Matching a required effective hole mass within a set of single layers

This search looked for a crystal among 9 single layers whose effective hole mass was 0.261 mₑ to within 0.060 mₑ. Each candidate was calculated separately with PBE in GPAW. For each candidate, band gap was available from earlier calculations and is shown here.

```
candidate	band gap (eV)
LuBiI6	3.006
Cr2Br3Cl3	1.605
Ge6SnPbSe5S3	1.048
ZnCdI4	2.232
MnI2	1.193
InBiTe2Se	0.755
ZrHf3SeS7	1.050
V2Sn3O8	2.153
AuCl	2.242
```

The choice was guided by earlier results for single layers: in most of them, a larger band gap came with a larger effective hole mass.

The first calculation, for ZnCdI4, gave 0.622 mₑ.

The result was above the target, so the next candidate had a smaller band gap. This was Cr2Br3Cl3 (1.605 eV), which gave 3.008 mₑ.

With Cr2Br3Cl3, the value went the wrong way despite the rule of thumb, so band gap was not the only factor. The search was continued. To bring the value down toward the target, InBiTe2Se was taken next for its smaller band gap of 0.755 eV. The result was 0.252 mₑ.

Its result lay close enough to the target of 0.261 mₑ, so this was the crystal that was looked for.